**Reaching a chosen volume per atom in NiRu3 (Pmm2) by adjusting biaxial strain in the (001) plane**

Calculations with PBEsol in GPAW 26.7.0 are used to determine the biaxial strain in the (001) plane at which the volume per atom of NiRu3 (Pmm2) comes to 12.571 Å³, within a tolerance of 0.020 Å³. For this question we are restricted to runs at -1.5, -0.75, 0, +0.75 and +1.5 %.

Starting at 0 %, we obtain 12.682 Å³. The result up to this point is too high. It is known that stretching a crystal usually gives it more volume, so the setting has to be shifted accordingly, and with −1.5 % the calculation gives 12.455 Å³. Drawing a straight line through the two latest results, we expect the target near −0.73 %. We therefore run at −0.75 %, the closest setting available, and obtain 12.567 Å³. The result is close enough to the target value of 12.571 Å³ to fall within the tolerance, and the search is complete after three runs.